At which biaxial strain in the (001) plane does the mean nearest-neighbour distance of Al2RhIr (P4/mmm) reach 2.6083 Å, within 0.0010 Å? Runs with PET-OMat-S in UPET answer this. Only the settings -1, 0, +1 and +2 % are available for calculation, and no values in between can be run.

A first run at 0 % yields 2.5985 Å. It is known that stretching a crystal usually moves its atoms apart. Because the current value is too low, the next run used +2 % and obtained 2.6199 Å. The last two runs, joined by a straight line, point to about +0.9 %. At +1 %, the nearest available setting, the result is 2.6082 Å. Since the result is within the tolerance, the search ends.